At which share of Rh replaced by Cu does the longitudinal speed of sound of Rh (fcc) reach 5.367 km/s, within 0.070 km/s? We answered this with calculations using PET-OMAD-S in UPET 0.3.1. The available runs are restricted to 0, 25, 50, 75 and 100 %, and intermediate settings were not computed.

At 0 %, the starting point, the result is 6.355 km/s. With the first run at an extreme setting giving too high a value, there was only one way to go, and 50 % was run next, giving 5.340 km/s.

With this the target of 5.367 km/s is met within the tolerance, and the search is complete. To reach exactly 5.367 km/s, the interpolated setting would be about 48.7 %.